A target maximum zone-centre phonon frequency without LO shift among crystals of space group C2/m that contain nitrogen

We want a crystal with a maximum zone-centre phonon frequency without LO shift of 683.2 cm⁻¹, to within 5.0 cm⁻¹, from a list of 10 crystals of space group C2/m that contain nitrogen. The calculations, with PET-MAD-S 1.6 in UPET, go one candidate at a time.

The mean atomic mass needs no new calculation, since it is known for every candidate. Here it is.

```
candidate  mean atomic mass (u)
Sc5AlN6                      28
WMoN2                        77
Sr2ZrCN4                     42
TaMoN2                       76
Ti2NbVN4                     37
Lu3InN4                      87
La5SbN4                      87
ZrTi4N5                      35
Zr8CN7                       52
TiNbCN                       42
```

Earlier results for crystals of space group C2/m that contain nitrogen show that those with a higher mean atomic mass mostly have a lower maximum zone-centre phonon frequency without LO shift. This trend guides the choice among the candidates.

1. For Zr8CN7, tried first, the maximum zone-centre phonon frequency without LO shift is 566.8 cm⁻¹.
2. The last result lies below the target, which calls for a lower mean atomic mass. The candidate Sc5AlN6, at 28 u, yields 686.6 cm⁻¹.

That result lies within the tolerance, which makes this crystal the one being sought. The search ends after two runs.